Which shear strain between [1-100] and [11-20] gives the target band gap for GaInP2 (P3m1)

I searched for the shear strain between [1-100] and [11-20] that gave GaInP2 (P3m1) a band gap of 0.30 eV within 0.01 eV, calculating each setting with PBE in SIESTA 5.4.2. I was limited to runs at 0, +1.8, +3.6 and +5.4 %, so no intermediate settings were tried.

At 0 %, the first result was 0.47 eV.

The result from the first run, made at an end setting, was too high. Because no setting existed past that end, the search could only continue in one direction, and +1.8 % gave 0.42 eV.

From a linear estimate based on the last two runs, the target lay at about +6.1 %. I used +5.4 %, the nearest setting available, and got 0.30 eV.

The result was within the tolerance, which ended the search after three runs.